The aim is to find the biaxial strain in the (001) plane at which BiVO4 (I4_1/amd) has a band gap of 2.463 eV, to within 0.020 eV. Each trial setting is calculated with PBE using GPAW. Runs are available at -2.4, -1.2, 0, +1.2 and +2.4 % and at no other settings.

We begin at 0 % and obtain 2.572 eV.

That is above the target. To learn which way to go we need a second point, and at +2.4 % the result is 2.767 eV.

From the last two results, a linear estimate places the target at roughly -1.3 %. The run at -1.2 %, the nearest available setting, yields 2.463 eV.

The result is close enough to the target of 2.463 eV, and no further runs are needed.

Each of the runs above appears in the table below, in the order it was made.

| strain (%) | band gap (eV) |
|---|---|
| 0 | 2.572 |
| 2.4 | 2.767 |
| -1.2 | 2.463 |